### Finding the share of Si replaced by Sn that gives SiO2 (Fd-3m) a chosen density

For SiO2 (Fd-3m), we look for the share of Si replaced by Sn that gives a density of 2.72 g/cm³ within 0.03 g/cm³. The density is calculated with MACE-MPA-0, using MACE. Only the following settings can be used in a run: 0, 25, 50, 75 and 100 %.

Run 1 is at 50 % and gives 2.54 g/cm³. The value is below the target. With only one run we cannot tell which way to move, so we try 75 %. The result is 2.71 g/cm³. No further runs are needed, because this value is within the tolerance. In total, the search took two runs.